Runs with PET-OMAD-S in UPET 0.3.1 determine at which biaxial strain in its plane the film height of NbWMo2Se3S5 (single layer) comes to 3.491 Å, within 0.006 Å. Calculations can be run at -2, -1, 0, +1 and +2 % only.

The first run, at 0 %, gives 3.467 Å. The result lies below the target, and a single run gives no direction. The run at +2 % gives 3.414 Å. A linear estimate through the last two results gives about −0.9 %. Nearest available is −1 %: 3.495 Å. That is close enough to the target, so the search stops here.

All runs described above are listed below in the order in which they were made.

```
strain (%)  height (Å)
0                3.467
2                3.414
−1               3.495
```